This experiment searches 14 crystals of three elements for a bulk modulus of 68.0 GPa, allowing 2.0 GPa either way. Each candidate is calculated separately with PBE+D3, using SIESTA 5.4.2.

Earlier calculations give the mean nearest-neighbour distance for every candidate, as the following table shows.

| candidate | mean nearest-neighbour distance (Å) |
|---|---|
| LiGaTe2 (I-42d) | 2.6778 |
| CsNaF2 (P4/mmm) | 2.8003 |
| KLi3Br4 (Pm-3m) | 2.9341 |
| Ga2CdSe4 (I-4) | 2.4890 |
| CaCdCl4 (C2/m) | 2.6917 |
| CdSnO3 (R32) | 2.1495 |
| CdHgS2 (P-4m2) | 2.5305 |
| GaInP2 (P-4m2) | 2.4489 |
| Ca2AsCl (P3m1) | 2.8240 |
| SiCO4 (C222_1) | 1.4397 |
| Ga2CdTe4 (I-4) | 2.6952 |
| CaMgGe (half-Heusler) | 2.9185 |
| Na6CdBr8 (Fm-3m) | 2.9017 |
| Hg2SeS (R3m) | 2.5887 |

Among crystals of three elements, a larger mean nearest-neighbour distance has mostly gone together with a lower bulk modulus in earlier results. The search uses this as a guide.

The first candidate is LiGaTe2, with a bulk modulus of 35.0 GPa. The value is too low, so the search turns to a smaller mean nearest-neighbour distance: CdSnO3, at 2.1495 Å, gives 139.7 GPa. The straight line through the two latest results reaches the target at a mean nearest-neighbour distance near 2.5113 Å, so CdHgS2, at 2.5305 Å the nearest remaining choice, is calculated next. It gives 69.2 GPa. With this the search is complete. This crystal meets the target of 68.0 GPa within the tolerance.